Calculations with PBEsol in VASP determine which biaxial strain in the (0001) plane brings the density of YSc2Al2N5 (R3m) to 4.87 g/cm³, within 0.01 g/cm³. Only the settings -3, -2, -1 and 0 % are accessible to the calculations.

At 0 %, the first calculation yields 4.72 g/cm³. −1 % is chosen next because the value so far is too low and stretching a crystal usually lowers its density. It gives 4.80 g/cm³.

A straight line through the two latest results gives about −1.9 %. The nearest setting that can be used is −2 %. It gives 4.88 g/cm³. The value is within the tolerance. The search ends.